**Which strain along [010] under uniaxial stress gives Ba3Cd2Sb4 (C2/m) the volume per atom we want**

Using PBE in VASP, we look for the strain along [010] under uniaxial stress at which Ba3Cd2Sb4 (C2/m) reaches a volume per atom of 36.24 Å³, allowing 0.02 Å³ either way. Runs can only be done at the following settings: -1, 0, +1 and +2 %.

The first result, at +1 %, is 36.15 Å³. We know that stretching a crystal usually gives it more volume. With the current value too low, that points toward +2 %, which comes out at 36.25 Å³.

That lands within the tolerance, so we are done after two runs. An interpolation between the runs puts exactly 36.24 Å³ at roughly +1.90 %.